Pressure as a control parameter for the maximum zone-centre phonon frequency without LO shift of SrAgOF (P4/nmm)

The target is a maximum zone-centre phonon frequency without LO shift of 402 cm⁻¹ for SrAgOF (P4/nmm), with an accepted deviation of 2 cm⁻¹. The required pressure is found from a series of PET-OMat-S calculations in UPET 0.3.1. Only the settings 0, 2, 4 and 8 GPa are available for runs.

Starting at 0 GPa, the first result is 361 cm⁻¹. Because the first run was placed at the end of the available range and its value was too low, the search is restricted to the settings on one side. The next run uses 2 GPa, and 373 cm⁻¹ is obtained. A linear estimate places the target at about 6.8 GPa. Since 8 GPa is the nearest setting available, the next run is made there, with a result of 402 cm⁻¹. This is within the tolerance around the target of 402 cm⁻¹, and the search is ended after three runs.